Which of 13 crystals that contain indium has a maximum zone-centre phonon frequency without LO shift of 569.3 cm⁻¹, within 20.0 cm⁻¹, is determined with MACE-MPA-0 in MACE 0.3.16, the maximum zone-centre phonon frequency without LO shift being calculated for one candidate at a time.

Earlier calculations give the following values of the bulk modulus for the candidates.

```
candidate	structure	bulk modulus (GPa)
InNiAuSn	P3m1	83.14
Al3InCd2O8	Cm	157.60
YScInN3	Pm	157.53
In4Sb3P	P-43m	44.17
In4As3P	Pc	57.06
Ga3In4As5P2	R3m	55.44
AlInSn2O6	R3	139.11
Al4InSb5	R3m	48.96
In4Ag3	I4/mmm	41.53
In5As4N	R3m	59.24
In4AuPdSb4	C222	49.27
GaInS3	R32	79.89
GaInCo2Cu2	P-6m2	132.83
```

Earlier results for crystals that contain indium indicate that a higher bulk modulus mostly comes with a higher maximum zone-centre phonon frequency without LO shift, and the candidates are chosen with this in mind. As the first candidate, Al3InCd2O8 is calculated, and its maximum zone-centre phonon frequency without LO shift comes out as 645.6 cm⁻¹. This is too high, so a crystal with a lower bulk modulus is taken next: AlInSn2O6, with 139.11 GPa. It gives 586.6 cm⁻¹. A value of 586.6 cm⁻¹ is obtained for AlInSn2O6, which meets the target. In total, two runs were made.